The question is at which biaxial strain in its plane the band gap of WMoS4 (single layer) reaches 1.40 eV, within 0.03 eV. I answered it with GFN1-xTB calculations in tblite. Calculations can only be done at -1.5, -0.75, 0, +0.75 and +1.5 %.

Starting at 0 %, the result is 1.69 eV. The value is above the target. With a single point the direction is unknown, so I tried +0.75 % next, which gives 1.53 eV.

Drawing a straight line through the last two results gives roughly +1.36 %. The next run is at +1.5 %, the nearest available setting, and gives 1.38 eV. That result is within the tolerance of the target, which ends the search.